**The biaxial strain in the (110) plane that brings SnSiO4 (I-4) to a chosen volume per atom**

This search looks for the biaxial strain in the (110) plane that gives SnSiO4 (I-4) a volume per atom of 17.164 Å³, within 0.010 Å³. Each run is a calculation with PBE+D3(BJ) in CP2K 2026.2. Runs were possible at a fixed set of values, namely -0.5, 0, +0.5 and +1 %.

The first run, at 0 %, gives 17.267 Å³. The value stands too high at this point. Because stretching a crystal usually gives it more volume, the right move is clear. The search goes to −0.5 %. There it finds 17.171 Å³. It lies within the tolerance of the target. No further run is needed.